Finding the share of Al replaced by In that gives AlN (wurtzite) the lattice parameter c we want

For AlN (wurtzite), we look for the share of Al replaced by In that brings the lattice parameter c to 5.09 Å, within 0.04 Å. Each run uses MACE-MPA-0+D3(BJ) in MACE. We can only run calculations at 0, 16.7, 66.7, 83.3 and 100 %, so those are the settings we have to work with.

Running first at 66.7 %, we get 5.46 Å. That is too high, and one run doesn't tell us which way to go, so we try 16.7 % next, which gives 5.11 Å. We are within the tolerance now, so we can stop. In total it takes two runs.